Dependence of the lattice parameter b of TiAl3CuPt (Amm2) on pressure

Calculations with PET-MAD-S 1.6 in UPET are used to find the pressure at which TiAl3CuPt (Amm2) has a lattice parameter b of 3.5843 Å, within 0.0040 Å. Runs are possible only at the following settings: 0, 1.5, 3 and 6 GPa.

The first run, at 0 GPa, gives 3.6124 Å. The value obtained so far is too high. Since pressure usually shortens the lattice parameters, 1.5 GPa was run next, and 3.6015 Å was obtained. A linear estimate from the last two runs places the target at about 3.9 GPa. The run is made at 3 GPa, the nearest available setting, and gives 3.5914 Å. The change was in the right direction but too small. A further step to 6 GPa is made and gives 3.5721 Å. 3.5843 Å is bracketed by the results for 3 GPa and 6 GPa, two neighbouring settings, but neither result is within the tolerance, so no setting is found. The nearest result, 3.5914 Å, was obtained for 3 GPa. Interpolation along a straight line between the two gives about 4.1 GPa.